Which of 9 films that contain copper has a surface energy of 0.66 J/m², within 0.05 J/m²? The surface energy is calculated for one candidate at a time, with r2SCAN+D4 in the unnamed plane-wave code. For each candidate, the mean nearest-neighbour distance had already been calculated. These values are collected in the table below.

```
candidate          crystal structure    film  mean nearest-neighbour distance (Å)
Li4CuAgSb2(11-20)                R3m  11.5 Å                                2.636
Al3Cu2(11-20)                  P-3m1   8.2 Å                                2.463
GaCuO2(10-10)                   R-3m   4.3 Å                                1.829
In2CuAsSe2(100)                I-4m2   8.4 Å                                2.499
Cu2SiS3(110)                  Cmc2_1   5.4 Å                                2.141
CaCu2S2(11-20)                 P-3m1   7.7 Å                                2.364
Ba2Cu2O3(100)                   C2/m  19.4 Å                                1.981
SrCu2O3(100)                    Pmmn   4.0 Å                                1.933
LaCuO2(10-10)                   R-3m   7.8 Å                                1.894
```

A trend known from earlier results for films that contain copper was used: a larger mean nearest-neighbour distance mostly goes with a lower surface energy.

For the first candidate, SrCu2O3(100), a value of 1.16 J/m² is found. Since the value is too high, a candidate with a larger mean nearest-neighbour distance is chosen. Cu2SiS3(110) (2.141 Å) gives 0.55 J/m². Since the value is too low, a candidate with a smaller mean nearest-neighbour distance is chosen. Ba2Cu2O3(100) (1.981 Å) gives 0.62 J/m². The target 0.66 J/m² is thereby met, so this crystal was taken as the one looked for.